**Adjusting the share of Se replaced by S to reach a required electron affinity of PbSe (single layer)**

An electron affinity of 3.31 eV, within 0.02 eV, is targeted for PbSe (single layer) by varying the share of Se replaced by S. All runs were made in PySCF with LDA. The structures used were not relaxed with the present method but had been relaxed earlier with PBEsol. It should be kept in mind that calculations are possible at 0, 25, 50, 75 and 100 % and at no other settings.

The first run, at 25 %, gives 3.56 eV. The value is above the target. Since a single run does not show which way to go, a second one was made at 0 %, giving 3.65 eV. From a straight line through the two most recent results, the target should be met near 94 %. The run was made at 100 %, the nearest possible setting, giving 3.23 eV. A linear estimate from the last two runs puts the target at about 81 %. The closest setting available, 75 %, was used and gives 3.32 eV. The result is close enough to the target of 3.31 eV, and four runs were needed in total.